Calculations with PBE in VASP 6.6.1 are used to find the biaxial strain in the (001) plane at which the density of Al3NiCuRu3 (Amm2) equals 8.075 g/cm³ to within 0.008 g/cm³. Within this work, runs are possible at -0.5, 0, +0.5 and +1 % and at no other settings.

A first run is made at 0 % and gives 8.028 g/cm³. It is known that stretching a crystal usually lowers its density. With the present value too low, the next run therefore uses −0.5 %, which yields 8.079 g/cm³.

Since this result is close enough to the target of 8.075 g/cm³, the search ends. Interpolating between the runs gives about −0.461 % as the setting for exactly 8.075 g/cm³.